# TaW7 (P2/m): finding the strain along [001] under uniaxial stress that gives the wanted volume per atom

At what strain along [001] under uniaxial stress does the volume per atom of TaW7 (P2/m) reach 16.01 Å³, within 0.01 Å³? We answer this with EAM calculations in LAMMPS. Pick from -2.25, -1.5, -0.75 and 0 %. Those are the only settings we can run.

Our first setting is −2.25 %. It gives 15.91 Å³. The last value was too low. Since stretching a crystal usually gives it more volume, the right move is toward −0.75 %. The result there is 16.01 Å³. This is close enough to the target of 16.01 Å³, and we stop after two runs.